The task is to find the biaxial strain in the (001) plane at which the density of GeSnO4 (Cmmm) reaches 6.417 g/cm³, to within 0.020 g/cm³. Calculations with PET-OMat-S in UPET are used to answer it. Only the settings -2, -1, 0, +1 and +2 % are available for calculation.

The first run, at 0 %, gives 6.329 g/cm³. With the current result too low, the search moves to -2 %, because stretching a crystal usually lowers its density. The new value is 6.494 g/cm³.

The last two runs, joined by a straight line, point to about -1.1 %. The run at -1 %, the nearest available, gives 6.412 g/cm³. This meets the target of 6.417 g/cm³ within tolerance. The search is complete after three runs.